## SrNbSbS6 (P312): choosing the strain along [0001] under uniaxial stress to reach a given uniaxial stress

This section determines the strain along [0001] under uniaxial stress at which SrNbSbS6 (P312) has a uniaxial stress of -1.0 GPa, to within 0.1 GPa, using LDA calculations in VASP. I could run the calculations only at the following settings: -3, -1.5, +1.5 and +3 %.

The starting point was +3 %, where the value came out as 0.9 GPa.

The last result was too high, and because more stretching needs more tensile stress, the following run used +1.5 %. It returned 0.4 GPa.

A straight line through the last two runs reaches the target at about -2.7 %. The nearest available setting is -3 %, and it gave -0.9 GPa.

The run at -3 % gave -0.9 GPa, which meets the target of -1.0 GPa.

I list the runs here in the order in which they were performed.

| strain (%) | uniaxial stress (GPa) |
|---|---|
| 3 | 0.9 |
| 1.5 | 0.4 |
| -3 | -0.9 |